Calculations with PBEsol in FLEUR MaX-R8.1 are used to find the shear strain between [110] and [001] that gives MgO (rock salt) a minimum direct gap of 4.64 eV, with a tolerance of 0.01 eV. All structures used here had previously been relaxed with HSE06. Runs are available at 0, +1.8, +3.6 and +5.4 % and at no intermediate or further settings.

The run at 0 % is the first and gives 4.71 eV.

The first run used a setting at one end of the available range, and the result was too high. Only settings on one side are therefore left, and +3.6 % was run next. It gave 4.56 eV.

A linear estimate based on the last two runs gives +1.7 %. This is rounded to the nearest available setting, +1.8 %, which gives 4.64 eV.

This meets the target within the tolerance. The search stops here, with three runs made in total.